To find a crystal among 8 crystals of space group I4/mmm that contain copper with a Fermi velocity of 4.704 ×10⁵ m/s to within 0.100 ×10⁵ m/s, sequential PBE calculations were carried out in VASP 6.6.1. The crystal structures had been relaxed with PBEsol before these calculations. The previously known mean atomic mass of the candidates is tabulated below.

```
candidate  mean atomic mass (u)
Ti2AlCu                   46.57
CoCu2                     62.01
Co2NiCu                   60.03
NiCu2Ag                   73.41
Cu2Pt                    107.39
Ni2Cu                     60.31
Ti2InCu                   68.52
Ti2GaCu                   57.25
```

Candidates were chosen according to earlier findings for crystals of space group I4/mmm that contain copper, in which a higher mean atomic mass mostly accompanied a higher Fermi velocity.

1. The calculation for Co2NiCu, the first candidate, yielded 2.669 ×10⁵ m/s.
2. To raise the result, we selected NiCu2Ag, whose mean atomic mass of 73.41 u was higher, and obtained 5.876 ×10⁵ m/s.
3. A linear estimate based on the last two results gave a mean atomic mass of about 68.52 u. The candidate Ti2InCu, with 68.52 u, was closest and resulted in 3.384 ×10⁵ m/s.

The interval from 68.52 u to 73.41 u in mean atomic mass was indicated by the results and the search rule as the location of the wanted crystal. No untried candidate lay within it, so the search was closed. The closest computed value was that of NiCu2Ag, 5.876 ×10⁵ m/s.